# Finding the biaxial strain in the (100) plane that gives MgGeO3 (Cmcm) the wanted strain normal to the plane

Using LAMMPS 22 Jul 2025 with rigid-ion Morse, I searched for the biaxial strain in the (100) plane at which the strain normal to the plane of MgGeO3 (Cmcm) comes to −0.174 %, within 0.040 %. The settings we could run are -1, -0.5, +0.5 and +1 %. Nothing in between was computed.

The first calculation, at −0.5 %, gives 0.205 %. The value so far is too high. Since a crystal that is stretched in a plane usually gets thinner across it, the next run goes to +0.5 %, which gives −0.189 %. Good enough. The search ends here, after two runs in total.